Which of 12 crystals that contain aluminium has a minimum direct gap of 0.26 eV, within 0.05 eV? We calculate the minimum direct gap candidate by candidate with vdW-DF3-opt2 in Quantum ESPRESSO 7.5.

Before the search starts, we list the mean nearest-neighbour distance of each candidate from earlier calculations.

| candidate | structure | mean nearest-neighbour distance (Å) |
|---|---|---|
| AlIn2P3 | Imm2 | 2.4343 |
| InAlN2 | Pmn2_1 | 1.9587 |
| InAlSb2 | Pmn2_1 | 2.7154 |
| AlInP2 | Pmn2_1 | 2.4175 |
| MgAl2Se4 | R-3m | 2.4103 |
| AlGaSbP | P3m1 | 2.4533 |
| Al3Ga2InP6 | P3m1 | 2.3891 |
| AlAgO2 | P6_3/mmc | 1.9755 |
| Al3Ga2InAs6 | P3m1 | 2.4878 |
| Al3Ga2InN6 | P3m1 | 1.9309 |
| Zn2AlAgSe4 | I-42m | 2.4443 |
| AlGeTe3 | P-31m | 2.6146 |

Among crystals that contain aluminium, a larger mean nearest-neighbour distance has mostly gone together with a smaller minimum direct gap in earlier results, and the search makes use of this. We begin with Al3Ga2InP6 and find 1.00 eV. Since the result is too high, we go to a larger mean nearest-neighbour distance: InAlSb2, at 2.7154 Å, gives 0.25 eV. With its value inside the tolerance around the target of 0.26 eV, this crystal completes the search after two runs.